Problem: among 9 crystals of three elements, find one with a maximum zone-centre phonon frequency without LO shift within 30.0 cm⁻¹ of 134.2 cm⁻¹. Method: PBEsol, in VASP, calculating one candidate after another. For each candidate, the mean nearest-neighbour distance is available from earlier calculations, as listed here.

| candidate | structure | mean nearest-neighbour distance (Å) |
|---|---|---|
| GaAlP2 | Pmc2_1 | 2.36 |
| B2PN | I-42d | 1.71 |
| Ag3IBr2 | P-6m2 | 2.88 |
| ZrWC | P3m1 | 2.18 |
| RbScS2 | R-3m | 2.76 |
| Al2CuAg | Heusler | 2.67 |
| Si3GeC2 | Cc | 1.98 |
| HfGeO4 | Pmmn | 1.94 |
| HfSi5N8 | I-4 | 1.76 |

Among crystals of three elements, a larger mean nearest-neighbour distance mostly goes with a lower maximum zone-centre phonon frequency without LO shift, according to earlier results. This helps us choose the next candidate.

Our first choice is RbScS2, which gives 325.7 cm⁻¹.

The result is above the target. The next candidate should have a larger mean nearest-neighbour distance, so we take Ag3IBr2 (2.88 Å) and obtain 140.8 cm⁻¹.

Since this crystal meets the target, the search is finished after two runs.